We search 12 crystals of space group Pm that contain selenium for a band gap of 1.31 eV. The tolerance is 0.07 eV. Candidates are calculated one at a time with PBEsol in GPAW 26.7.0.

Each candidate's mean atomic mass is known in advance, as follows:

```
candidate,mean atomic mass (u)
ZnCdCu4Si2Se8,70.0
Mg3Zn5Se4S4,52.7
Ge2BiSb3Se8,96.5
Cd4SeS3,78.1
Mg2Cd2HgSe4S,82.2
Zn4SeS3,54.6
La8SeS7O4,73.9
Ge3SnSe4,81.6
Hg4SeS3,122.2
Zn3CdSe4,78.1
Pb8Te3SeS4,140.5
MgZn7Se8,69.6
```

Earlier results for crystals of space group Pm that contain selenium show a trend. Those with a higher mean atomic mass mostly have a smaller band gap. We use this to guide the choice.

1. First candidate: Ge2BiSb3Se8, with a band gap of 0.00 eV.
2. The result is too low. Mg3Zn5Se4S4 has a lower mean atomic mass, namely 52.7 u. It comes out at 1.79 eV.
3. The linear estimate from the last two results is a mean atomic mass of about 64.4 u. Among the remaining candidates, MgZn7Se8 is nearest, with 69.6 u. The result is 1.36 eV.

The target was 1.31 eV. This crystal meets it, so the search stops here.